The question addressed here is which of 9 crystals of three elements has a maximum zone-centre phonon frequency without LO shift of 318 cm⁻¹, within 10 cm⁻¹. The maximum zone-centre phonon frequency without LO shift is calculated for one candidate at a time with PET-OMAD-S in UPET.

Earlier calculations provide the volume per atom of each candidate, as listed in the following table.

```
candidate  structure  volume per atom (Å³)
SrAgO2        P4/mmm                 14.50
In3AsP2        I-4m2                 26.32
WMo3N4         P-3m1                  9.87
GeSn2S3        P-3m1                 22.01
HgCdSe2        P-4m2                 28.46
TaAl2W        P4/mmm                 15.72
LiGaSb      P6_3/mmc                 20.23
Rb2SnCl6       Fm-3m                 28.58
Ga2SbAs3        P3m1                 25.90
```

Among crystals of three elements, previous calculations indicate that a larger volume per atom generally accompanies a lower maximum zone-centre phonon frequency without LO shift. The search is directed accordingly. The first candidate is Rb2SnCl6, and its maximum zone-centre phonon frequency without LO shift comes out at 300 cm⁻¹. Since the value falls short of the target, the search turns to a crystal with a smaller volume per atom, namely HgCdSe2 (28.46 Å³). The result is 180 cm⁻¹. The result for HgCdSe2 moved away from the target, contrary to the rule of thumb, which shows that the volume per atom does not determine the outcome alone. The search continues nonetheless. Since the value falls short of the target, the search turns to a crystal with a smaller volume per atom, namely GeSn2S3 (22.01 Å³). The result is 224 cm⁻¹. The value lies below the target. The next candidate is therefore TaAl2W, with a smaller volume per atom of 15.72 Å³, and its calculation yields 321 cm⁻¹. With this value the search is complete, as this crystal meets the requirement.